### Adjusting biaxial strain in the (001) plane to reach a target density of states near the Fermi level in Ca2FeClO3 (P4/nmm)

This search looks for the biaxial strain in the (001) plane that brings the density of states near the Fermi level of Ca2FeClO3 (P4/nmm) to 0.105 states/eV per atom within 0.005 states/eV per atom. All runs use r2SCAN in VASP 6.6.1. For now, the runs are limited to the settings -2, -1, 0, +1 and +2 %.

Starting at -2 %, the calculation gives 0.209 states/eV per atom. Starting from an end setting gave a result that is too high. The search therefore proceeds in the one direction left open, to -1 %, where the result is 0.172 states/eV per atom. A straight line through the last two runs reaches the target at about +0.8 %. The nearest available setting is +1 %, which gives 0.120 states/eV per atom. Next, +2 % is chosen as the setting nearest to +1.6 %, where a straight line through the last two runs meets the target. It gives 0.102 states/eV per atom. Here the result falls within the tolerance around the target 0.105 states/eV per atom, and the search ends.